**Choice of biaxial strain in the (0001) plane for a required in-plane stress in Mg3BiSb (P3m1)**

The in-plane stress of Mg3BiSb (P3m1) depends on the biaxial strain in the (0001) plane. Target: -0.6 GPa, tolerance 0.1 GPa. Each run is a MACE-MPA-0 calculation in MACE. Runs are possible at -1.6, -0.8, +0.8 and +1.6 % only.

The first run is at +0.8 %. It gives 0.5 GPa.

Current result: too high. From physics, more stretching needs more tensile stress. So the search moves to -0.8 %. Result: -0.6 GPa.

This is within the tolerance. The search ends after two runs.